### Finding the biaxial strain in the (10-10) plane that gives TiMoN2 (P-6m2) the wanted mean nearest-neighbour distance

The task is to find out at which biaxial strain in the (10-10) plane the mean nearest-neighbour distance of TiMoN2 (P-6m2) equals 2.0993 Å, within 0.0020 Å, using calculations with PBEsol in GPAW 26.7.0. The available settings are -3, -2, -1 and 0 %, and runs can only be done at these values.

Our first run is at 0 %. It gives 2.1353 Å. So far the value is too high. Here some physics helps: stretching a crystal usually moves its atoms apart. Following that, we try −2 % and get 2.1109 Å. Following a straight line through the last two runs, the target should be at about −3.0 %. So we try −3 %, the nearest available setting, and get 2.0993 Å. We have hit the target of 2.0993 Å closely enough, so no more runs are needed. In total the search took three runs.